This search looked for a crystal among 10 crystals that contain strontium whose band gap was 1.459 eV to within 0.100 eV. Each candidate was calculated separately with PBE in CP2K. The following values of formation energy, one per candidate, came from earlier calculations.

```
candidate,structure,formation energy (eV/atom)
Sr2N,R-3m,-0.5441
SrMgMoPbO6,I-4,-2.2034
Sr2CaGa3Si3H3,R3,-0.3929
BaSrZr2O6,Cmmm,-3.2793
Sr3Hf3Al16,C2/m,-0.1642
Ba2SrZrSn2O9,P3m1,-2.4783
SrCaTeS,R3m,-1.8629
Sr2ScTaO6,C2/m,-3.2635
Sr2Cl2O,Cmmm,-2.4435
BaSr3Sn4O12,Im-3m,-2.0337
```

Among crystals that contain strontium, a higher formation energy had mostly gone with a smaller band gap in earlier results, and the choice was guided by this.

BaSrZr2O6 was calculated first and gave 3.101 eV. To bring the value down toward the target, SrCaTeS was taken next for its higher formation energy of -1.8629 eV/atom. The result was 1.514 eV. With a result within the tolerance around the target of 1.459 eV, this crystal was taken as the match after two runs.